The question here is which of 9 crystals of three elements has an effective hole mass of 1.9 mₑ, within 0.1 mₑ. The effective hole mass is calculated for one candidate at a time with LDA in VASP 6.6.1.

Earlier calculations give the band gap of each candidate, as listed below.

```
candidate                  band gap (eV)
Al2GaP3 (P3m1)                       1.4
Na2Zn3Te4 (P-43m)                    1.0
Y2CdS4 (spinel)                      0.9
LiGe3P3 (Pmc2_1)                     0.6
MgP2O6 (C2/m)                        5.1
Sr2IBr3 (P-6m2)                      2.9
ZrSnO3 (cubic perovskite)            1.7
LuTaO4 (P-4m2)                       2.3
ScGaO3 (P6_3/mmc)                    3.0
```

The choice of the next candidate draws on earlier results for crystals of three elements: there, a larger band gap mostly accompanies a larger effective hole mass.

First, Y2CdS4 is calculated, giving an effective hole mass of 0.5 mₑ. To bring the value up, the next candidate is ScGaO3, whose band gap is larger at 3.0 eV. The result is 1.1 mₑ. The result is too low, so the next candidate should have a larger band gap: MgP2O6, at 5.1 eV, which gives 1.9 mₑ. With this result inside the tolerance, the search among crystals ends after three runs.